The biaxial strain in the (001) plane is varied until the mean nearest-neighbour distance of SiGeSn2O8 (P2/m) comes to 1.8684 Å, within 0.0006 Å. The runs use rigid-ion Morse in LAMMPS 22 Jul 2025. The available settings are -3, -2, -1 and 0 %, and no others can be run.

Starting at 0 %, the calculation gives 1.8766 Å.

So far the result is too high. It is known that stretching a crystal usually moves its atoms apart. This points to -2 % as the next setting, which gives 1.8685 Å.

This is within the tolerance, and the search ends after two runs.